The search is for a crystal among 13 crystals that contain phosphorus whose longitudinal speed of sound is 5.33 km/s, within 0.07 km/s. Candidates are calculated one at a time with MACE-MPA-0+D3(BJ) in MACE. The mean atomic mass of each candidate is already known and is listed below.

```
candidate	mean atomic mass (u)
Ga6SbAs2P3 (Cm)	65.2
In4PN3 (P-43m)	66.5
In6SbAs2P3 (Cm)	87.8
Al2In2Sb3P (Pmm2)	85.0
Al3Ga2InAs5P (Cm)	61.7
Al3AsP2O12 (C2)	22.8
Al4GaSb4P (R3m)	69.6
SrAgPO4 (Cmcm)	41.5
Li2TaPO6 (R3)	32.2
Al6Sb5P (Cm)	66.8
Al3In3Sb3As2P (Cm)	81.0
Al4GaIn5P10 (Pm)	53.1
Al4SbAsP2 (R3m)	45.8
```

Among crystals that contain phosphorus, a higher mean atomic mass has mostly gone together with a lower longitudinal speed of sound in earlier results, and the choice of candidates follows this trend. The first candidate is Al6Sb5P, whose longitudinal speed of sound comes out as 4.93 km/s. The value falls short of the target, so the search moves to a lower mean atomic mass, taking Al4GaIn5P10 (53.1 u). Its result is 5.84 km/s. By a linear estimate, a mean atomic mass of about 60.8 u should meet the target. Among the remaining crystals, Al3Ga2InAs5P lies nearest with 61.7 u. Its result is 5.33 km/s. This crystal is therefore the one sought, and the search ends.